Finding the strain along [001] under uniaxial stress that sets the band gap of Al4As3PO16 (I-4)

Goal: find the strain along [001] under uniaxial stress that gives Al4As3PO16 (I-4) a band gap of 4.28 eV, to within 0.01 eV. Each run is a PBE calculation in VASP. The available settings are -3, -1.5, 0, +1.5 and +3 %. No other settings can be run.

A first calculation at 0 % returns 4.35 eV. The result is above the target. A single run cannot tell the direction, so the next one is at −3 %. It gives 4.39 eV. Wrong direction. We switch to the other side, at +1.5 %, and obtain 4.32 eV. A linear estimate from the last two runs points to about +4.1 %. We run the nearest setting, +3 %, and get 4.28 eV. That matches 4.28 eV within the tolerance, and the search is done.